The task is to find which of 13 crystals that contain tellurium has a band gap of 1.507 eV, within 0.100 eV. The band gap is calculated for one candidate at a time with revPBE in GPAW 26.7.0. We did not relax the structures with the same method: that step was done with PBEsol. The following table gives the known mean atomic mass of each candidate.

```
candidate     structure  mean atomic mass (u)
Mg2HgTe2Se         P3m1                 97.23
NbV2Te6            C2/m                106.71
Ba2WTeO8            I-4                 59.51
Hg8Te7S            Pmmm                158.12
Zn2HgTe3          I-4m2                119.02
HgSn3Te3Se         Amm2                127.31
MgZn2Te3           P3m1                 89.64
MgTe           wurtzite                 75.95
InTe           P6_3/mmc                121.21
NaY3TeSeS3          P-6                 65.83
ZnTe        zinc blende                 96.49
Cd2HgTe3          I-4m2                134.70
MgZnCdTe3        P6_3mc                 97.48
```

For crystals that contain tellurium, earlier results suggest that the band gap is mostly smaller when the mean atomic mass is higher. The choice of candidates follows this trend.

1. Our first calculation, for Cd2HgTe3, gives a band gap of 0.335 eV.
2. Too low, so we choose a lower mean atomic mass. The next candidate is MgZnCdTe3 (97.48 u), which gives 1.167 eV.
3. Fitting a straight line to the last two results places the target at a mean atomic mass of about 82.27 u. MgTe, at 75.95 u, is the closest of those left, and its result is 2.492 eV.
4. A linear estimate based on the last two results points to a mean atomic mass of about 91.96 u. The nearest candidate still available is MgZn2Te3, with 89.64 u. It gives 1.538 eV.

This is the crystal the search was looking for.